### Searching crystals of space group P4/mmm for a chosen longitudinal speed of sound

Which of 12 crystals of space group P4/mmm has a longitudinal speed of sound of 4.1 km/s, within 0.2 km/s? We calculate the longitudinal speed of sound for one candidate at a time with PBE in CP2K 2026.2. Each candidate's volume per atom, taken from earlier calculations:

| candidate | volume per atom (Å³) |
|---|---|
| Li2InPb | 21.845 |
| Y2GaAg | 23.609 |
| NbP4 | 16.837 |
| Nb3W | 17.453 |
| LaSc2S4Cl | 28.855 |
| ZrTaC2 | 11.920 |
| TiNbRu2 | 15.372 |
| NbAlC2 | 10.549 |
| ZrZn2In | 18.642 |
| YPbPS | 24.632 |
| Pb2SeS | 29.068 |
| ScHfN2 | 11.421 |

In crystals of space group P4/mmm, a larger volume per atom tends to come with a lower longitudinal speed of sound. Earlier results show this, and it steers the next pick. First comes ZrZn2In, with a result of 4.7 km/s. The value is too high. Next comes Y2GaAg, whose volume per atom is larger, at 23.609 Å³. It gives 4.2 km/s. The target was 4.1 km/s, and this crystal meets it. We stop after two runs.